### Dependence of the volume per atom of Ga4Tl4Se7S (Pm) on biaxial strain in the (001) plane

This section finds, by vdW-DF-C09 calculations in SIESTA 5.4.2, the biaxial strain in the (001) plane at which the volume per atom of Ga4Tl4Se7S (Pm) comes within 0.1 Å³ of 28.0 Å³. Calculations are available only at 0, +1, +2 and +3 %.

Run 1: 0 %, result 27.4 Å³.

The result is too low. The next setting, +1 %, was taken on the side indicated by the fact that stretching a crystal usually gives it more volume. It gave 27.8 Å³.

The value moved toward the target without reaching it, so the setting is taken further, to +2 %. Result: 28.1 Å³.

This satisfies the tolerance for the target value 28.0 Å³, and the search ends after three runs.

The table below gives every run in chronological order.

```
strain (%)	volume per atom (Å³)
0	27.4
1	27.8
2	28.1
```